# Finding the strain along [1-100] under uniaxial stress that gives Si4GeSn (P3m1) a desired transverse strain

To find out which strain along [1-100] under uniaxial stress gives Si4GeSn (P3m1) a transverse strain of -0.227 %, within 0.040 %, we carry out a series of GFN1-xTB calculations in tblite 0.8.0. Calculations are available only at the following settings: -1.5, -0.75, +0.75 and +1.5 %.

The search opens with a run at -1.5 %, which gives 0.442 %. The value so far is too high. Since a crystal that is stretched in one direction usually shrinks across it, the next setting to try is -0.75 %, which gives 0.216 %. A straight line through the last two runs reaches the target at about +0.72 %. The nearest available setting is +0.75 %, which gives -0.213 %. This is close enough to -0.227 % to end the search, which took three runs in total.